Calculations with PBEsol in VASP 6.6.1 are used to find a strain along [111] under uniaxial stress for TaCo3 (Cu3Au type). At that setting, the density should equal 12.96 g/cm³ within 0.02 g/cm³. The choice of setting is limited. A run can be made at -3, -1.5, 0, +1.5 and +3 % only.

The first run, at 0 %, gives 12.86 g/cm³. So far the result is too low. It is known that stretching a crystal usually lowers its density. The search therefore moves to -1.5 %. The value there is 12.97 g/cm³. That value falls within the tolerance, and the search stops here.